Among 17 crystals that contain oxygen, one with a volume per atom of 13.32 Å³ (tolerance 0.20 Å³) is sought. Each candidate is calculated separately, PBE+U in VASP.

Known mean atomic mass of each candidate:

| candidate | mean atomic mass (u) |
|---|---|
| MnAsO2F2 (C2/c) | 33.3 |
| Ca4NiMoO8 (Cmmm) | 31.6 |
| LiVCoO4 (Imma) | 25.8 |
| Ca4Cr6ReO16 (C2) | 33.9 |
| Sr4Fe6O13 (Fmm2) | 38.8 |
| YSc2CrO6 (Cmc2_1) | 32.7 |
| NaFe5O8 (R-3m) | 30.7 |
| VFeNiO4 (Cc) | 32.8 |
| Mg4MnNi3O8 (R-3m) | 28.5 |
| Li4FeTe3O12 (P2) | 32.9 |
| Li2Mn2B2O7 (P2_1/m) | 19.8 |
| NdV4Mn3O12 (C2/m) | 35.2 |
| Cr3AlB6O15 (R3) | 19.5 |
| ErVO4 (I4_1/amd) | 47.0 |
| Li2FeGe2O6 (Fdd2) | 28.3 |
| Sr3GdMn4O12 (Pm) | 41.6 |
| Mn2CoMoO6 (R3) | 36.1 |

In earlier results for crystals that contain oxygen, mean atomic mass and volume per atom mostly rise together: a higher mean atomic mass goes with a larger volume per atom. The next candidate is chosen on that basis.

Cr3AlB6O15 is calculated first and gives 10.95 Å³. The result is too low. Moving to a higher mean atomic mass, LiVCoO4 at 25.8 u gives 10.40 Å³. The rule of thumb fails for LiVCoO4: its result moved away from the target. So mean atomic mass is not the only factor. The search goes on. To bring the value up, NdV4Mn3O12 is chosen for its higher mean atomic mass (35.2 u). Result: 10.94 Å³. Too low, so a crystal with a higher mean atomic mass is next: Sr3GdMn4O12 (mean atomic mass 41.6 u). It gives 11.68 Å³. Too low. ErVO4, whose mean atomic mass is 47.0 u, is higher in mean atomic mass and gives 13.46 Å³. This crystal matches the target within the tolerance, which ends the search after five runs.